Question: which pressure brings the transverse speed of sound of NaYS2 (R-3m) to 3.17 km/s, within 0.01 km/s? Method: PBEsol in VASP 6.6.1. Runs are available only at 0, 0.5, 1 and 2 GPa.

First run: 3.14 km/s at 0.5 GPa.

The result is too low. With only one point, the direction is unknown. A second run at 1 GPa gives 3.17 km/s. The result meets the target within the tolerance. No further runs are needed.